**A search over biaxial strain in the (001) plane for a chosen density of Cu2ZnSnSe4 (I-42m)**

For Cu2ZnSnSe4 (I-42m), the question was at which biaxial strain in the (001) plane its density would equal 5.84 g/cm³, to within 0.01 g/cm³. Runs with LDA in CP2K 2026.2 were made to answer it. Only the settings -1.6, -0.8, 0, +0.8 and +1.6 % were available for the runs.

A first run was made at 0 % and gave 5.88 g/cm³. Because stretching a crystal usually lowers its density, and the value obtained so far was too high, the appropriate next setting was +0.8 %. It gave 5.84 g/cm³. This met the target: at +0.8 %, the result was 5.84 g/cm³.